Problem: which of 13 crystals of three elements has a maximum zone-centre phonon frequency without LO shift of 672 cm⁻¹, within 20 cm⁻¹? We calculate the maximum zone-centre phonon frequency without LO shift one candidate at a time, with PET-MAD-S 1.6 in UPET 0.3.1. Before starting, we collect the volume per atom of each candidate. These results come from earlier calculations and appear in the table below.

| candidate | volume per atom (Å³) |
|---|---|
| YPdGe (half-Heusler) | 21.78 |
| ThCu2Ge2 (I4/mmm) | 17.41 |
| InPd5Sn (R3m) | 17.51 |
| Sn3Te2S (I4/mmm) | 30.07 |
| AlBP2 (R3m) | 15.92 |
| Na2WS4 (spinel) | 24.16 |
| HfTiH4 (R-3m) | 7.97 |
| TiNb5N6 (R32) | 10.49 |
| LiGaAg2 (Heusler) | 15.65 |
| NbVP2 (Imm2) | 14.65 |
| HfZnP2 (R3m) | 22.54 |
| Zn2InN (Cmcm) | 16.05 |
| CaLiF3 (cubic perovskite) | 10.10 |

We can use a trend found in earlier results for crystals of three elements. In these crystals, the maximum zone-centre phonon frequency without LO shift is mostly lower where the volume per atom is larger. That guides our choice.

A first calculation for InPd5Sn yields a maximum zone-centre phonon frequency without LO shift of 200 cm⁻¹. This is too low. So we choose a crystal with a smaller volume per atom: HfTiH4, with 7.97 Å³. It gives 1377 cm⁻¹. A linear estimate from the last two results suggests a volume per atom of about 13.68 Å³. Among those left, NbVP2 is nearest, at 14.65 Å³. Its result is 388 cm⁻¹. From the last two points, a straight line predicts a volume per atom of roughly 12.73 Å³. The nearest remaining crystal is TiNb5N6, with 10.49 Å³. It yields 685 cm⁻¹. The crystal TiNb5N6 satisfies the target of 672 cm⁻¹ with 685 cm⁻¹. The search used four runs.